At which biaxial strain in the (001) plane does the volume per atom of Ba2TiSi2O8 (P4bm) come to 15.59 Å³, within 0.04 Å³? We run PBE calculations in VASP to find out. We restrict the search to 0, +1.5, +3 and +4.5 %, since the setup allows runs at these settings only.

At 0 %, the first calculation yields 15.12 Å³.

The last run leaves the value too low. It is known that stretching a crystal usually gives it more volume. Accordingly, the next run takes +3 %, giving 15.62 Å³.

This lies within the tolerance, and the search closes after two runs.